At which strain along [010] under uniaxial stress does the mean nearest-neighbour distance of TaNb7N8 (Pmm2) reach 2.1987 Å, within 0.0010 Å? Calculations with PBEsol in VASP 6.6.1 answer this. Only the values 0, +1.5, +3 and +4.5 % can be sampled in the calculations.

A first run at 0 % yields 2.1897 Å. The last value was too low. It is known that stretching a crystal usually moves its atoms apart. This points to +1.5 % as the next setting. The run gave 2.1986 Å. This meets the target of 2.1987 Å within the tolerance. The search ends.